### Adjusting the lattice parameter a of Ir (hcp) by varying the pressure

This section shows how the pressure needed for a lattice parameter a of 2.7111 Å in Ir (hcp) can be found by calculation. We accept a deviation of 0.0020 Å and use PBEsol in ABINIT. Only the settings 0, 5, 10, 15 and 20 GPa are available for the calculations.

We begin at 0 GPa and obtain 2.7222 Å. Our result is too high, and we use what is known to decide the next step. As pressure usually shortens the lattice parameters, the appropriate setting is 10 GPa. With it we obtain 2.6991 Å. The last two runs define a straight line, which crosses the target at approximately 4.8 GPa. At the nearest available setting, 5 GPa, we obtain 2.7105 Å. The value agrees with the target of 2.7111 Å within the tolerance, which concludes the search after three runs.